# Which of the crystals of the NiAs type came closest to the wanted density

In this example we had 9 crystals of the NiAs type and wanted to find one with a density of 7.0 g/cm³, within 0.3 g/cm³. We calculated the density with revPBE in GPAW 26.7.0, one candidate at a time. We already had the mean atomic mass of all candidates, as shown in the table below.

```
candidate  mean atomic mass (u)
HfN                       96.25
WC                        97.93
HfC                       95.25
ZrSe                      85.10
IrSn                     155.47
ZrTe                     109.41
ZrS                       61.64
PtSn                     156.90
TaCu                     122.25
```

We used a trend seen in earlier results for crystals of the NiAs type: those with a higher mean atomic mass mostly had a higher density. This guided which candidate we picked.

1. The search started with HfN. The calculation gave 13.4 g/cm³.
2. We were above the target. Following the rule of thumb, we tried ZrS, whose mean atomic mass of 61.64 u is lower. The result was 5.7 g/cm³.
3. Too low. We moved to a crystal with a higher mean atomic mass and chose ZrSe, at 85.10 u. Its result was 7.0 g/cm³.

This was the crystal we had been looking for, so the search stopped here.